This section identifies which of 8 crystals that contain indium reaches a minimum direct gap of 0.840 eV to within 0.070 eV. Each candidate is calculated in turn with WC in ABINIT. The calculations start from structures previously relaxed with PBE.

The mean atomic mass of each candidate is already known and is listed below.

```
candidate,mean atomic mass (u)
Sc2GaInO6 (R3),37.04
AlInAs2 (P3m1),72.91
Ga3InB4O12 (R32),27.96
AlGaIn2N4 (Cm),47.80
AlIn3N4 (C2/m),53.43
MgZnIn4O8 (F-43m),48.35
YAl3In4N8 (Cm),46.32
Al3GaIn4N8 (Cm),45.13
```

The choice of candidates follows a trend from earlier results for crystals that contain indium: a higher mean atomic mass mostly comes with a smaller minimum direct gap.

AlGaIn2N4 is calculated first and gives a minimum direct gap of 0.699 eV.

Since the result falls short of the target, the next candidate has a lower mean atomic mass. This is YAl3In4N8 (46.32 u), which gives 0.852 eV.

The search is thus complete after two runs, with this crystal as the result.